This entry records a search for the pressure at which GaCo4Ge3 (Pmc2_1) has a lattice parameter b of 11.38 Å, to within 0.02 Å. All runs use PET-OMat-S in UPET 0.3.1. Calculations could be carried out only at the following settings: 0, 1.5, 3, 4.5 and 6 GPa.

At 0 GPa, the result was 11.41 Å. The present result is too high, and because pressure usually shortens the lattice parameters, the appropriate side of the range is clear. The next run, at 3 GPa, returned 11.25 Å. Since the results at 0 GPa and 3 GPa bracket the target, 1.5 GPa was chosen next. The result was 11.33 Å. The target of 11.38 Å is bracketed by the results for 0 GPa and 1.5 GPa, which are neighbours among the available settings. Both miss the tolerance, so no setting is accepted. The result for 0 GPa is the closest, at 11.41 Å. By linear interpolation the target would be reached at about 0.6 GPa.

The table below records each of these runs in the sequence in which it was performed.

```
pressure (GPa),b (Å)
0,11.41
3,11.25
1.5,11.33
```